The target is a bulk modulus of 15.5 GPa, within 1.0 GPa. There are 10 crystals that contain rubidium to choose from. Candidates are calculated one by one, using MACE-MPA-0 in MACE. Earlier calculations give the mean nearest-neighbour distance of each candidate. The table lists them.

| candidate | structure | mean nearest-neighbour distance (Å) |
|---|---|---|
| CsRb5Au2Ge8 | Pmm2 | 2.94 |
| Rb2PtH4 | I4/mmm | 2.04 |
| RbYb2TlSe2S2 | R3m | 2.88 |
| RbK2AuO | P4/mmm | 2.88 |
| RbMg4As2P | P4/mmm | 2.78 |
| RbMgScN2 | P-4m2 | 2.34 |
| Rb5AuSb2 | R-3m | 3.34 |
| Rb6BiAs | P4/mmm | 3.78 |
| Rb4CoAuC4 | P-3m1 | 2.16 |
| RbRu2BiO6 | P4/mmm | 2.14 |

For crystals that contain rubidium, earlier results link two properties. When the mean nearest-neighbour distance is larger, the bulk modulus is mostly lower. The search follows this trend. The first candidate is Rb4CoAuC4. Its bulk modulus comes out at 29.6 GPa. That is too high. So the next crystal should have a larger mean nearest-neighbour distance. The choice is RbMgScN2, with a mean nearest-neighbour distance of 2.34 Å. It gives 47.3 GPa. This step went the wrong way. RbMgScN2 was chosen for its mean nearest-neighbour distance, but the result moved away. The mean nearest-neighbour distance alone does not decide. The search continues. As the result was too high, RbMg4As2P followed, with a larger mean nearest-neighbour distance of 2.78 Å. It gave 24.0 GPa. A straight line through the last two results puts the target at a mean nearest-neighbour distance of about 2.94 Å. Among the crystals left, CsRb5Au2Ge8 comes nearest, at 2.94 Å. It gives 17.7 GPa. Too high. The next candidate needs a larger mean nearest-neighbour distance. That is Rb5AuSb2, at 3.34 Å. Its result is 15.8 GPa. The search ends here. This crystal is the one sought.